The task is to find, among 12 crystals that contain calcium, one whose band gap is 1.1 eV to within 0.2 eV. Each candidate is calculated in turn with TASK in VASP 6.6.1. Before these calculations, the structures were relaxed with a different method, HSE06.

The following table gives the known mean atomic mass of each candidate.

| candidate | mean atomic mass (u) |
|---|---|
| CaF2 (fluorite) | 26.0 |
| Ca2Mg4Se3S3 (P2/m) | 42.5 |
| CaInAgSe3 (Cm) | 83.3 |
| CaNbNO2 (P4mm) | 35.8 |
| Ca2Pb2BiSbS (I4mm) | 122.5 |
| Ca2GeO4 (I4/mmm) | 31.0 |
| BaCa2PbBiSbS (I4mm) | 112.5 |
| BaCaTi2O6 (Pmm2) | 36.9 |
| CaMg2S3 (P-3m1) | 30.8 |
| Ca6SeS5 (P-62m) | 40.0 |
| CaAg2S2 (P-3m1) | 64.0 |
| Ba2Ca2BiSbS (I4mm) | 102.5 |

For crystals that contain calcium, earlier results suggest that the band gap tends to be smaller when the mean atomic mass is higher. We let this guide the search.

Our first choice is CaAg2S2, which gives 2.0 eV. Too high. We therefore choose CaInAgSe3, whose mean atomic mass is higher (83.3 u), and find 1.5 eV. Drawing a straight line through the last two points, we expect the target near a mean atomic mass of 98.7 u. The closest remaining candidate is Ba2Ca2BiSbS, at 102.5 u, which yields 1.7 eV. This goes against our rule of thumb: Ba2Ca2BiSbS lies further from the target. Clearly the mean atomic mass does not decide everything, and the search goes on. Since the value is too high, we look for a higher mean atomic mass. BaCa2PbBiSbS, at 112.5 u, gives 1.1 eV. This crystal meets the requirement, and we stop here after four runs.